The question was at which biaxial strain in the (0001) plane the maximum zone-centre phonon frequency without LO shift of TiSiC2 (R3m) would come to 765.62 cm⁻¹, with a tolerance of 1.00 cm⁻¹. Calculations with PBEsol in VASP 6.6.1 were used to answer it. Only the settings -1.5, -0.75, 0, +0.75 and +1.5 % were accessible to the calculations.

The first run, at 0 %, gave 752.74 cm⁻¹. This came out too low, but one run alone did not show the direction, so a second run followed at +0.75 %, giving 747.18 cm⁻¹.

The last two runs, joined by a straight line, pointed to about -1.74 %. The next run was therefore made at -1.5 %, the nearest available setting, and gave 765.20 cm⁻¹. With this result inside the tolerance, the search was complete after three runs.